# Density of LaFeAsO (P4/nmm) as a function of pressure

The aim of this series of runs is to find the pressure at which the density of LaFeAsO (P4/nmm) reaches 7.8 g/cm³, within 0.1 g/cm³. Each run is a PBEsol calculation in Quantum ESPRESSO. Calculations in this data set can be run only at 0, 4, 8, 12 and 16 GPa, and no intermediate settings are available.

Starting at 4 GPa, the value obtained is 7.3 g/cm³. The value so far was too low, and since pressure raises the density, the search moved to 8 GPa, which gave 7.6 g/cm³. From a straight line through the previous two points, the target should lie at about 10.7 GPa. The run at 12 GPa, the closest setting available, returns 7.8 g/cm³. This is within the tolerance of the target, so the search ended here after three runs.